Picking a crystal by volume per atom among crystals that contain bismuth

I wanted one of 10 crystals that contain bismuth with a volume per atom of 27.28 Å³, within 0.10 Å³. The candidates were calculated one by one with PBE+D3(BJ) in GPAW 26.7.0. These are the candidates, along with their mean atomic mass, which is already known:

| candidate | structure | mean atomic mass (u) |
|---|---|---|
| Bi4TeSe2S3 | Cm | 121.76 |
| CuBiAsCl | P3m1 | 95.72 |
| Ga2BiAs | P-4m2 | 105.84 |
| Bi4Te3Se2S | Pm | 140.87 |
| VBi2SbI2 | P-6m2 | 140.74 |
| Bi8Se3S | P3m1 | 161.73 |
| Bi4TeSe5 | C2/m | 135.84 |
| BiSbTe2S | R3m | 123.60 |
| TaBi2SbI2 | P-6m2 | 162.41 |
| BiSeS | C2/m | 106.67 |

Earlier results for crystals that contain bismuth show that a higher mean atomic mass mostly goes with a larger volume per atom, so that's a useful guide for picking the next candidate. VBi2SbI2 comes first, at 28.50 Å³. Too high. Moving to a lower mean atomic mass, the next candidate is BiSbTe2S (123.60 u), which gives 29.46 Å³. BiSbTe2S went in the opposite direction to what the mean atomic mass suggested, so the mean atomic mass is only a rough guide. Since the result is above the target, I picked a crystal with a lower mean atomic mass, CuBiAsCl with 95.72 u, and got 26.78 Å³. Going by a straight line through the last two results, the target sits at roughly 100.92 u in mean atomic mass. Next is Ga2BiAs (105.84 u), the closest match left, at 27.33 Å³. This crystal fits 27.28 Å³, which means the search is over after four runs.